### Pressure required for a target birefringence in MgO (wurtzite)

To find at which pressure the birefringence of MgO (wurtzite) comes to 0.0042, within 0.0004, we ran calculations with PBEsol in Quantum ESPRESSO 7.5. The available settings are limited to 0, 1.5, 3, 4.5 and 6 GPa, and no runs are possible between or beyond them.

A first run at 0 GPa gives 0.0305.

The starting setting sat at the edge of what is available, and the value it produced is too high. That leaves only settings on one side. Running 3 GPa next gives 0.0060.

That step was in the right direction but too short. We go further, to 4.5 GPa, which gives 0.0052.

A linear estimate from the last two runs puts the target at about 6.4 GPa. We run the nearest available setting, 6 GPa, and get 0.0043.

This meets the tolerance, and no further runs are needed.